The density of Hf4Co7Ge6 (Im-3m) as a function of the biaxial strain in the (110) plane

The question is at which biaxial strain in the (110) plane the density of Hf4Co7Ge6 (Im-3m) reaches 10.545 g/cm³, within 0.020 g/cm³. Calculations with PBE in Quantum ESPRESSO provide the answer. Calculations are available only at -1.5, -0.75, 0, +0.75 and +1.5 %, so the search is confined to these settings.

The value obtained at −1.5 %, the starting point, is 10.997 g/cm³. Because stretching a crystal usually lowers its density, a result that is too high points to the side of the range where −0.75 % lies, and the run at that setting gave 10.892 g/cm³. A straight line through the last two results reaches the target at about +1.73 %. The nearest available setting is +1.5 %, which gives 10.555 g/cm³. That result falls within the tolerance, which brought the search to an end.